**Thickness of a hydrogen-capped film with (100) faces as a handle on the band gap of Ge (P4_32_12)**

The task is to find the thickness of a hydrogen-capped film with (100) faces that brings the band gap of Ge (P4_32_12) to 0.946 eV, within 0.020 eV, using PBEsol in GPAW. Our options for the calculation are 5.9, 8.9, 11.9 and 14.8 Å. Any answer has to be one of these.

First we try 14.8 Å, which gives 0.876 eV. Because the first run used an extreme setting and undershot, every remaining candidate lies on the same side. Next up is 11.9 Å, and it comes out at 0.933 eV. Here the result is inside the tolerance, and the search is done after two runs.